Finding a target band gap within crystals that contain sulfur

Which of 11 crystals that contain sulfur has a band gap of 2.389 eV, within 0.090 eV? Candidates are calculated one by one with TASK in VASP. All crystals were relaxed with rev-vdW-DF2 first. The mean atomic mass is already known for every candidate:

| candidate | structure | mean atomic mass (u) |
|---|---|---|
| Cu2C2SN2O | Pm | 28 |
| Ag2C2SN2O | Pm | 39 |
| Te2S | Fmm2 | 96 |
| Sn2SeS3 | P3m1 | 69 |
| AlSiS | R-3m | 29 |
| VS2 | R3m | 38 |
| Mo2SeS3 | P3m1 | 61 |
| TaS2 | R3m | 82 |
| W2SeS3 | P3m1 | 90 |
| Au2C2SN2O | Pm | 62 |
| AsS | C2/c | 53 |

Among crystals that contain sulfur, those with a higher mean atomic mass mostly have a smaller band gap, according to earlier results. The choice follows that.

1. The first candidate is Mo2SeS3. Its band gap comes out as 0.935 eV.
2. The last result is below the target, so the search moves to a lower mean atomic mass. AlSiS, with 29 u, gives 1.561 eV.
3. To bring the value up, the next candidate has a lower mean atomic mass: Cu2C2SN2O (28 u). It returns 2.339 eV.

With this result, the crystal sought is identified.